Which of 8 crystals of space group Imm2 that contain tin had a minimum direct gap of 0.533 eV, within 0.050 eV? We calculated one candidate after another with PBEsol in Quantum ESPRESSO 7.5. Earlier calculations had given the volume per atom for every candidate, as listed below.

| candidate | volume per atom (Å³) |
|---|---|
| Sn2Pb4Bi2O13 | 15.1 |
| Si2GeSnO8 | 9.3 |
| Si3GeSn2 | 24.9 |
| Sn2Pb4P2O13 | 12.4 |
| Ta2Sn2Pb4O13 | 14.2 |
| Sn2Pb4Sb2O13 | 14.2 |
| SiGeSn2O8 | 10.4 |
| Si2Ge3Sn | 23.4 |

In earlier results for crystals of space group Imm2 that contain tin, the minimum direct gap was mostly smaller when the volume per atom was larger. The candidates were chosen with this in mind.

The first candidate was Sn2Pb4Bi2O13, with a minimum direct gap of 1.348 eV.

Since the result was too high, we chose Si2Ge3Sn, with a larger volume per atom of 23.4 Å³. It gave 0.502 eV.

This was the crystal the search had been looking for, found after two runs.